Among 13 crystals of space group P3 that contain oxygen, the aim is to find one with a mean nearest-neighbour distance of 1.790 Å, within 0.007 Å, calculating one candidate at a time with PBEsol in GPAW.

Listed below is the mean atomic mass of each candidate, which is already known.

```
candidate,mean atomic mass (u)
WSi2GeO8,37
TiSi2SnO8,29
KNaTeO3,40
HfSi2GeO8,36
Si2GeSnO8,31
Na2PBrO8,24
Ba3Si6N4O9,35
TiSi3O8,22
HfSi2CO8,31
HfTiSi2O8,34
Si3GeO8,24
SiSn3O8,43
HfSi2PbO8,47
```

As earlier results for crystals of space group P3 that contain oxygen show, those with a higher mean atomic mass tend to have a larger mean nearest-neighbour distance, which serves as a guide in choosing candidates.

1. The first candidate is SiSn3O8, with a mean nearest-neighbour distance of 1.804 Å.
2. To bring the value down, the next candidate is KNaTeO3, whose mean atomic mass is lower at 40 u. The result is 2.097 Å.
3. Moving away from the target, the result for KNaTeO3 runs against the rule of thumb, and mean atomic mass evidently is not all that counts. The search goes on. To bring the value down, the next candidate is Na2PBrO8, whose mean atomic mass is lower at 24 u. The result is 1.701 Å.
4. A straight line through the last two results puts the target at a mean atomic mass of about 28 u. Of the candidates left, TiSi2SnO8 comes nearest at 29 u, and it gives 1.708 Å.
5. Too low a result points to a higher mean atomic mass, and Ba3Si6N4O9, at 35 u, is calculated next, yielding 1.793 Å.

Since the result is close enough to the target of 1.790 Å, this is the crystal sought, found after five runs.